Among 14 crystals that contain gallium, find one with a transverse speed of sound of 3.096 km/s (tolerance 0.060 km/s). Calculations: MACE-MPA-0 in MACE, one candidate per run.

Previous calculations provide the mean nearest-neighbour distance for each candidate, listed below.

| candidate | structure | mean nearest-neighbour distance (Å) |
|---|---|---|
| Sc3Zn2GaO8 | R-3m | 2.0485 |
| ScAl2GaN4 | P3m1 | 1.9409 |
| Ga2In2SbAsP2 | Pmm2 | 2.5148 |
| ScGaO3 | R32 | 2.0114 |
| VGaO3 | R3c | 1.9510 |
| NbGaCo2 | P4/mmm | 2.5367 |
| La2GaNi8Cu | P-6m2 | 2.5317 |
| AlGa2InS6 | Cm | 2.3758 |
| YGaO3 | R3c | 2.0253 |
| La2AlGa3Ni2 | Amm2 | 2.6440 |
| SrGaBO4 | Pnma | 1.6834 |
| GaFe3N | Pm-3m | 2.0346 |
| AlGaInN3 | Cm | 1.9638 |
| Mg5ZnAl3GaO12 | Cm | 1.9457 |

The choice uses a trend from earlier results for crystals that contain gallium: where the mean nearest-neighbour distance is larger, the transverse speed of sound is mostly lower.

First candidate La2GaNi8Cu, result 2.566 km/s. Too low. A smaller mean nearest-neighbour distance should help, so the next candidate is AlGa2InS6, with a mean nearest-neighbour distance of 2.3758 Å. It gives 2.680 km/s. Fell short. Next, GaFe3N, whose mean nearest-neighbour distance is smaller at 2.0346 Å, gives 3.019 km/s. By a linear estimate the target needs a mean nearest-neighbour distance of about 1.9571 Å. I ran VGaO3 (1.9510 Å), the nearest remaining, and got 3.544 km/s. A linear estimate from the last two points gives a mean nearest-neighbour distance of about 2.0223 Å. YGaO3 (2.0253 Å) is nearest and gives 3.244 km/s. The search stops here with no candidate found. Both the data so far and the guiding rule point to a mean nearest-neighbour distance between 2.0253 Å and 2.0346 Å. No untried crystal has one in that range. The closest after five runs was the value for GaFe3N, 3.019 km/s.